Search over biaxial strain in the (0001) plane for a target band gap of GaIn3Te2Se2 (P3m1)

Target: band gap of GaIn3Te2Se2 (P3m1) equal to 0.329 eV, within 0.001 eV. The biaxial strain in the (0001) plane needed is found from r2SCAN+D3(BJ) calculations in GPAW 26.7.0. No settings other than 0, +0.8, +1.6 and +2.4 % can be run.

Starting at 0 %, a value of 0.421 eV is found.

+0.8 % was chosen next, because the first run, made at one end of the range, had given a value that was too high and left settings on only one side. It gave 0.358 eV.

Further in the same direction, at +1.6 %, a value of 0.329 eV is found.

The result lies within the tolerance of the target, so the search was ended after three runs.